We want a crystal with an effective electron mass of 0.24 mₑ, within 0.03 mₑ, from a list of 14 crystals of space group Cm. Method: rev-vdW-DF2, program: Quantum ESPRESSO, one candidate per run.

For a start, here is the band gap of each candidate from earlier calculations.

```
candidate,band gap (eV)
Ga4TeSe2S,0.449
Ge4TeSe2S,0.621
ScBN2,1.106
Ge4Te2SeS,0.427
W2Te3S,0.809
MgGeO2,1.460
Sn8TeO7,1.015
ZnPb3O4,0.788
ZnSnO2,1.696
ZnSn7O8,0.507
BiSbTeSeS,0.396
GeSn7O8,1.311
Sn8Te5S3,0.510
SrSn3O4,0.844
```

Among crystals of space group Cm, a larger band gap mostly goes with a larger effective electron mass in earlier results. We use that to guide the choice.

Starting with Sn8TeO7: 0.68 mₑ. Too high, so we chose Ge4Te2SeS, with a smaller band gap of 0.427 eV. It gives 0.25 mₑ. Ge4Te2SeS meets the target with 0.25 mₑ, after two runs.